At which uniaxial strain along z does the volume per atom of AlRu (CsCl type) reach 13.06 Å³, within 0.02 Å³? Calculations with r2SCAN in the unnamed plane-wave code are used to answer this question. Within this study, a crystal can be computed at -3, -2.5, -2, -1.5, -1, -0.5 and 0 % only.

A first calculation at 0 % yields 13.27 Å³. It is well established that stretching a crystal usually gives it more volume. As the current result was too high, the setting -0.5 % was the sensible next choice, and it returned 13.21 Å³. The change was in the right sense but too small, and the search proceeds further, to -1 %, where the result is 13.14 Å³. Drawing a straight line through the last two points places the target near -1.57 %. The run is made at -1.5 %, the nearest possible setting, and returns 13.07 Å³. With this result inside the tolerance, the search is complete after four runs.